We look for the biaxial strain in the (0001) plane that gives LiGaGe (P6_3mc) a strain normal to the plane of -0.36 %, to within 0.07 %, using AM05 in SIESTA 5.4.2. The only settings we can calculate are -2, -1, +1 and +2 %.

At +2 % the calculation returns -0.64 %.

So far the value is too low, and a crystal that is stretched in a plane usually gets thinner across it. This points to +1 % as the next setting. It gives -0.33 %. The result falls within the tolerance, and the search ends.